# Search among crystals of four elements for a specified density

From a set of 12 crystals of four elements, a crystal with a density of 8.1 g/cm³ (tolerance 0.2 g/cm³) is sought. The calculations are carried out with PBEsol in GPAW, for one candidate at a time.

Each candidate is listed below with its previously known mean atomic mass.

\begin{tabular}{lrr}
\hline
candidate & structure & mean atomic mass (u) \\
\hline
CaAlSiH & P3m1 & 24.0 \\
Lu2YAlN & P4/mmm & 96.0 \\
Mg2CdSe2S & Cmc2\_1 & 58.5 \\
TiInAgPd & F-43m & 94.2 \\
VGaGeC & R3m & 51.3 \\
Ba2CuTeO6 & I4/mmm & 56.2 \\
ZrCoSiGe & Pm & 62.7 \\
Ti3Ni3SiGe2 & P-6 & 54.8 \\
Al3InAs2P2 & Pmm2 & 50.9 \\
Sr2TlCdHg4 & R-3m & 161.8 \\
Ba2SrTeO6 & R-3 & 58.6 \\
K4Mg3NiF12 & Im-3m & 25.8 \\
\hline
\end{tabular}

For crystals of four elements, previous results show a tendency for the density to be higher where the mean atomic mass is higher. This is used to guide the search.

The search begins with Al3InAs2P2, for which the calculated density is 3.7 g/cm³. With the value too low, Lu2YAlN is chosen next for its higher mean atomic mass of 96.0 u. The calculation returns 8.0 g/cm³. This crystal therefore meets the target of 8.1 g/cm³ within the tolerance and is the one sought.